# Selecting from crystals of four elements by mean nearest-neighbour distance

Among 10 crystals of four elements, which one has a mean nearest-neighbour distance of 2.18 Å (within 0.01 Å)? We compute candidates singly with PBE in CP2K 2026.2.

For each candidate, the mean atomic mass is already known:

```
candidate           mean atomic mass (u)
ScNbSn2O6 (P4/mmm)                 47.13
AlGa3As2N2 (P3m1)                  51.75
ZrSi2GeO8 (P2/m)                   29.00
Sr2MgWO6 (P4/mcc)                  47.94
HfTiCo4Ge4 (Cmmm)                  75.26
ZrHf2TiN4 (Cm)                     69.01
YScIn2N4 (Pmm2)                    52.44
BaSrW2O6 (P4/mmm)                  68.86
Ba3ZrTi2O9 (Pmm2)                  49.53
CdHgTeS (P3m1)                    118.16
```

For crystals of four elements, earlier results link a higher mean atomic mass mostly to a larger mean nearest-neighbour distance. We pick candidates with this in mind.

We start with ZrHf2TiN4, which gives 2.21 Å. Since the value is too high, we choose BaSrW2O6, with a lower mean atomic mass of 68.86 u, and obtain 2.17 Å. The result satisfies the target 2.18 Å, so the search ends here. It takes two runs.